Finding a crystal with a chosen band gap among crystals of space group P4/m

Out of 10 crystals of space group P4/m, I looked for one with a band gap of 2.156 eV, within 0.090 eV. Each candidate was calculated in turn using PBEsol in VASP.

Values of the formation energy from earlier calculations are available for all the candidates and are listed in the table.

```
candidate      formation energy (eV/atom)
Li2TiWO6                            -2.46
Li2ZrWO6                            -2.52
TaNbAg2O6                           -1.98
Li2HfWO6                            -2.57
Al5NiRh4                            -0.99
Rb2SnPbCl6                          -1.48
Ni4CuSn5                             0.02
Sr4Zr2HfTiO12                       -3.39
LaLuB4C4                            -0.43
Al5Rh4Ir                            -1.07
```

In earlier results for crystals of space group P4/m, the formation energy and the band gap mostly move in opposite directions, with a higher formation energy going with a smaller band gap, and this guided the choice.

1. The first candidate is Al5NiRh4, and its band gap comes out as 0.000 eV.
2. The result falls short of the target, so Sr4Zr2HfTiO12 was chosen for its lower formation energy (-3.39 eV/atom). It gives 2.769 eV.
3. A linear estimate based on the last two results suggests a formation energy of about -2.86 eV/atom. Of the remaining crystals, Li2HfWO6 (-2.57 eV/atom) lies nearest to this, and its result is 2.198 eV.

This lies close enough to the target of 2.156 eV, so the search ended with this crystal after three runs.